This section determines the share of Ta replaced by V for which TaN (WC type) has a transverse speed of sound of 5.921 km/s, with a tolerance of 0.300 km/s. The calculations were done with the unnamed code at the r2SCAN level. Permitted settings for the runs: 0, 33.3, 66.7 and 100 %.

The search starts at 0 %, with a result of 4.152 km/s. The first run used a setting at one end of the range, and its result was too low. Only settings on one side of it remain, so 33.3 % is run next. It gives 4.480 km/s.

The change was in the right direction but too small. A run further on, at 66.7 %, yields 5.135 km/s. Direction correct, step insufficient. The next run at 100 % gives 6.634 km/s. No setting satisfies the tolerance. The neighbouring settings 66.7 % and 100 % bracket the target of 5.921 km/s, and of these 100 % comes closest, with 6.634 km/s. Interpolating linearly between them places 5.921 km/s at about 84 %.